Which share of Te replaced by Se gives GaTe (single layer) a mean nearest-neighbour distance of 2.5410 Å, within 0.0050 Å? To find out, we calculate the mean nearest-neighbour distance with PBE in VASP 6.6.1 at several settings. We can carry out runs at 0, 33.3, 66.7, 83.3 and 100 % and at no other settings.

The search opens with a run at 0 %, which gives 2.5792 Å.
Starting at an end of the range gave a value that was too high. That leaves a single direction to search in, and the next choice is 33.3 %. It yields 2.5406 Å.
This meets the tolerance, and no further runs are needed.